Choice of strain along [110] under uniaxial stress to reach a specified volume per atom for GaN (zinc blende)

The aim is to find the strain along [110] under uniaxial stress at which the volume per atom of GaN (zinc blende) reaches 11.629 Å³, to within 0.008 Å³. This is answered with MACE-MPA-0 calculations in MACE 0.3.16. Runs may be carried out at -2.4, -1.6, -0.8 and 0 %, and at no other settings.

Starting at -1.6 % yields 11.574 Å³. The value so far is too low. Since stretching a crystal usually gives it more volume, the next setting lies on the side this indicates, and 0 % gives 11.680 Å³. Fitting a straight line to the last two results puts the target at roughly -0.77 %. The closest setting that can be used is -0.8 %, and it gives 11.628 Å³. This falls within tolerance, so the search is complete after three runs.